At which thickness of a film with (001) faces the work function of ZrTe (Pnma) reaches 3.910 eV, within 0.006 eV, is determined below by a series of LDA calculations in SIESTA. Before these calculations, all structures were relaxed with PBE. The available runs are restricted to the settings 3.5, 7, 10.5 and 14.1 Å.

The first run, at 3.5 Å, gives 4.042 eV. Because the initial run was made at the extreme setting and its value was too high, the search could continue in one direction only. At 10.5 Å the value is 3.913 eV. The result agrees with the target of 3.910 eV within the tolerance, so no further run is needed.